We seek the strain along [001] under uniaxial stress that brings the band gap of Na2Zn2SeC (P4mm) to 0.733 eV, within 0.008 eV, using vdW-DF-cx calculations in SIESTA. Structural relaxation was done separately, with PBEsol. The admissible settings are -2.4, -1.2, 0, +1.2 and +2.4 %, and no others.

Starting at 0 %: 0.644 eV.
The value is too low. One run does not give the direction, so a second run follows at -2.4 %: 0.732 eV.
That meets the target of 0.733 eV within the tolerance, so no further run is needed.